This memo reports a search for the strain along [110] under uniaxial stress at which PbTiO3 (P4mm) has a minimum direct gap of 2.57 eV, to within 0.03 eV. All runs use LDA in GPAW. Relaxation of the crystal structures had been carried out with r2SCAN beforehand. Runs are available only at -0.75, 0, +0.75 and +1.5 %.

A first calculation at +0.75 % returns 2.33 eV. That is too low, and one run does not show which way to go. A second run at 0 % gives 2.47 eV. Drawing a straight line through the last two results puts the target near −0.54 %. At −0.75 %, the nearest setting available, the result is 2.62 eV. Since the results for −0.75 % and 0 % enclose the target of 2.57 eV and both lie outside the tolerance, no available setting works. Of the two, −0.75 % is closer, giving 2.62 eV. A straight line between them meets the target near −0.50 %.